**NbN (NiAs type): tuning the maximum zone-centre phonon frequency without LO shift through the biaxial strain in the (0001) plane**

Calculations with PET-OMat-S in UPET 0.3.1 are used to find a biaxial strain in the (0001) plane for NbN (NiAs type). At that setting, the maximum zone-centre phonon frequency without LO shift should equal 633.3 cm⁻¹ within 0.8 cm⁻¹. Only the settings 0, +1, +2 and +3 % can be computed. Values between them are not available.

A first calculation at 0 % yields 643.1 cm⁻¹.

The value from the first run is too high. That run used the outermost setting, so nothing lies further in that direction. We therefore turn to +2 %, and obtain 632.8 cm⁻¹.

That value falls within the tolerance, and the search stops here.